This section shows how the strain along [100] under uniaxial stress needed for a density of 13.035 g/cm³ in Pt2SiGe (Pmc2_1) can be found by calculation. We accept a deviation of 0.005 g/cm³ and use PBEsol in GPAW 26.7.0. The calculations can be carried out only at the following settings: -1.6, -0.8, 0, +0.8 and +1.6 %.

At 0 %, the calculated value is 13.075 g/cm³. Our result is too high, and we use what is known to decide the next step. As stretching a crystal usually lowers its density, the appropriate setting is +0.8 %. With it we obtain 13.048 g/cm³. The last step went in the right direction but not far enough, so we go further, to +1.6 %. This gives 13.024 g/cm³. No available setting gives a result within the tolerance. The neighbouring settings +0.8 % and +1.6 % give results on either side of the target of 13.035 g/cm³, yet both miss it. Of these, +1.6 % comes closest, with 13.024 g/cm³. Interpolating linearly between them, we would expect the target at about +1.23 %.